The task is to find the pressure that gives SnPb4S5 (I4/mmm) a volume per atom of 24.0 Å³ within 0.2 Å³. Each run is a PBE calculation in CP2K 2026.2. Calculations can only be done at 0, 2, 4 and 8 GPa.

A first calculation at 0 GPa returns 27.2 Å³. So far the value is too high. The next setting follows from the fact that pressure lowers the volume per atom, which points to 4 GPa. Its result is 25.4 Å³.

Linearly, the last two runs point to about 7.1 GPa. The nearest setting is 8 GPa, and the calculation there gives 24.1 Å³. With this result inside the tolerance, the search is complete after three runs.

For reference, this is the full list of runs, in the sequence they were carried out:

```
pressure (GPa)  volume per atom (Å³)
0                               27.2
4                               25.4
8                               24.1
```